The task was to find which of 14 crystals of space group R3m had a formation energy of −1.153 eV/atom, within 0.050 eV/atom. The formation energy was calculated with LDA in VASP 6.6.1 for one candidate at a time.

The mean nearest-neighbour distance of each candidate was already known from earlier calculations and is listed below.

```
candidate     mean nearest-neighbour distance (Å)
ScInCdO4                                    2.088
Zn5Se2S3                                    2.327
Ga3BSb4                                     2.483
AlGa3Sb4                                    2.626
Ga3In2Sb2As3                                2.546
Ga5AsN4                                     1.981
Ga5Sb2As2P                                  2.453
GeSn9                                       2.747
HfSi4GeN8                                   1.852
InAlSb2                                     2.688
Ga2AsP                                      2.365
In2SiS                                      2.550
Al4Sb2AsN                                   2.301
InAgAsI                                     2.584
```

Earlier results for crystals of space group R3m showed that those with a larger mean nearest-neighbour distance mostly had a higher formation energy, and this guided the choice of candidates.

First, Ga5AsN4 was calculated, giving a formation energy of −0.486 eV/atom. Since the value was too high, the next candidate had a smaller mean nearest-neighbour distance. This was HfSi4GeN8, with a mean nearest-neighbour distance of 1.852 Å, and it gave −1.147 eV/atom. That result matched −1.153 eV/atom within the tolerance, so the search stopped after two runs.